## Finding the strain along [100] under uniaxial stress at which WMoO6 (P4mm) reaches the wanted mean nearest-neighbour distance

Using PBEsol in GPAW 26.7.0, we search for the strain along [100] under uniaxial stress at which the mean nearest-neighbour distance of WMoO6 (P4mm) equals 1.8014 Å within 0.0006 Å. Calculations can be run at -1.5, 0, +1.5 and +3 % and at no other settings.

The first result, at +1.5 %, is 1.8089 Å. The value so far is too high. Since stretching a crystal usually moves its atoms apart, the next run used 0 %, which gave 1.8051 Å. A linear estimate from the last two runs puts the target near -1.5 %. We run at -1.5 %, the closest available setting, and get 1.8015 Å. The result meets the target of 1.8014 Å within tolerance, and the search is complete.